Here I looked for the pressure that gives VHI (P6_3/mmc) a lattice parameter a of 4.7100 Å, allowing a deviation of 0.0100 Å. All runs used PBE in VASP 6.6.1. Since the calculations can only be done at 0, 2, 4 and 8 GPa, the question really comes down to which of these settings gets closest.

I started at 0 GPa, which gives 4.7896 Å. The current result is too high, and pressure usually shortens the lattice parameters. Putting those two together, the next setting to try was 2 GPa. It gave 4.7070 Å.

Since this is within the tolerance, the search is finished, with two runs in total. To hit 4.7100 Å exactly, interpolation between the runs suggests a setting near 1.93 GPa.